Exercise: find the share of K replaced by Rb for which the density of K4ZnP2 (R-3m) equals 2.80 g/cm³ to within 0.05 g/cm³. We use PBEsol, as implemented in VASP. The calculations are limited to the settings 0, 25, 50, 75 and 100 %.

We begin at 0 %. The result is 2.02 g/cm³.

A first result below the target at the outermost setting leaves only one direction open. The search therefore turns to 50 % and finds 2.53 g/cm³.

We draw a straight line through the last two results. It meets the target near 76 %. We run at 75 %, the closest setting, and get 2.77 g/cm³.

The value matches the target within the tolerance. The search is complete after three runs.